Out of 11 crystals that contain selenium, we want the one with a minimum direct gap of 2.61 eV, give or take 0.07 eV. Each candidate gets its own PBE run in Quantum ESPRESSO.

Here is what earlier calculations give for the formation energy of each candidate.

```json
[
  {"candidate": "RbKLa2Se4", "structure": "C2/m", "formation energy (eV/atom)": -1.8146},
  {"candidate": "Si3Se2O4", "structure": "C2", "formation energy (eV/atom)": -1.8536},
  {"candidate": "Cd4PbSe5", "structure": "Imm2", "formation energy (eV/atom)": -0.5586},
  {"candidate": "CaMgTeSe", "structure": "R3m", "formation energy (eV/atom)": -1.4005},
  {"candidate": "CoCuSeO", "structure": "R3m", "formation energy (eV/atom)": -0.3410},
  {"candidate": "PtSnSe", "structure": "P2_13", "formation energy (eV/atom)": -0.5534},
  {"candidate": "Na3PSe4", "structure": "P-42_1c", "formation energy (eV/atom)": -0.7569},
  {"candidate": "Na3PSe2S2", "structure": "Fmm2", "formation energy (eV/atom)": -0.8260},
  {"candidate": "Ca2TeSe", "structure": "R-3m", "formation energy (eV/atom)": -1.8233},
  {"candidate": "SnSe2", "structure": "P6_222", "formation energy (eV/atom)": -0.1425},
  {"candidate": "Hf4SeS7", "structure": "R3m", "formation energy (eV/atom)": -1.5409}
]
```

We look at earlier results for crystals that contain selenium. Those with a higher formation energy mostly show a smaller minimum direct gap. So we choose with that in mind. First candidate: Ca2TeSe. Result: 2.42 eV. Too low. So next we want a lower formation energy. That's Si3Se2O4, at -1.8536 eV/atom. It gives 2.65 eV. That matches 2.61 eV. This is the one. It took two runs.